The question is which of 11 crystals that contain lanthanum reaches a transverse speed of sound of 3.037 km/s to within 0.070 km/s. Candidates are calculated one after another with MACE-MPA-0 in MACE 0.3.16.

For each candidate, the volume per atom is already available from previous calculations, as follows.

| candidate | structure | volume per atom (Å³) |
|---|---|---|
| LaMgSi | I4_1md | 25.41 |
| LaInTeO | R3m | 27.05 |
| KLaTiRuO6 | P4/mmm | 12.48 |
| La2Ag3Pt3 | Amm2 | 21.56 |
| LaHf2AgO6 | P4/mmm | 13.87 |
| LaInPd | P-62m | 24.61 |
| La2CoO4 | I4/mmm | 13.76 |
| La2AlGaO6 | C2/m | 11.65 |
| LaNbSn2O6 | C2/m | 16.07 |
| LaWO4 | Cmmm | 15.04 |
| La4AlGa3O12 | R-3 | 11.89 |

The choice is guided by earlier results for crystals that contain lanthanum: in most of them, a larger volume per atom is accompanied by a lower transverse speed of sound.

First to be calculated is LaInTeO, with 1.778 km/s. The result falls short of the target. The next candidate therefore has a smaller volume per atom: LaNbSn2O6 (16.07 Å³), which gives 2.536 km/s. Since the value lies below the target, La4AlGa3O12 is chosen for its smaller volume per atom of 11.89 Å³. Its result is 3.515 km/s. On a linear estimate the target corresponds to a volume per atom of about 13.93 Å³. Among those left, LaHf2AgO6 lies closest with 13.87 Å³. Its result is 3.008 km/s. LaHf2AgO6 meets the target of 3.037 km/s with 3.008 km/s, after four runs.